Among 11 crystals that contain tellurium, we want the one whose maximum atomic spin moment lies within 0.100 μB of 4.401 μB. We calculate the maximum atomic spin moment for one candidate at a time with r2SCAN+rVV10, using the unnamed plane-wave code.

From earlier calculations, the volume per atom of each candidate is already known:

| candidate | volume per atom (Å³) |
|---|---|
| VTe2 (CdI2 type) | 25.9 |
| Sr2CuTeO6 (I4/m) | 12.4 |
| MgMnTe2 (P-4m2) | 32.1 |
| MnGeTe3 (R-3) | 28.4 |
| CrTe2 (P-3m1) | 26.0 |
| Ga2Fe2Te5 (P-3m1) | 27.3 |
| CrTe2 (CdI2 type) | 26.0 |
| CrSiTe3 (R-3) | 27.9 |
| VW3Te4Se4 (P3m1) | 23.1 |
| VTe2 (P6_3/mmc) | 26.2 |
| Cr2SiGeTe6 (R3) | 28.1 |

In earlier results for crystals that contain tellurium, candidates with a larger volume per atom mostly showed a larger maximum atomic spin moment. That trend guides the selection here.

First up is VTe2 (P6_3/mmc), with a calculated maximum atomic spin moment of 1.267 μB. Too low. We move to a crystal with a larger volume per atom, namely MgMnTe2 (32.1 Å³), which gives 4.361 μB. That meets the requirement, and this crystal is the one the search was after. The search took two runs.